Calculations with PBEsol in Quantum ESPRESSO 7.5 were used to find the biaxial strain in the (111) plane giving SiC (zinc blende) a mean nearest-neighbour distance of 1.873 Å, within 0.001 Å. Runs were possible only at the following settings: -1, 0, +1 and +2 %.

At 0 %, the first run gave 1.886 Å. So far the value had been too high. It is known that stretching a crystal usually moves its atoms apart. On that basis -1 % was chosen next, and it gave 1.872 Å. With this the target was reached within the tolerance. The search took two runs in total. The runs, interpolated, placed an exact 1.873 Å near -0.93 %.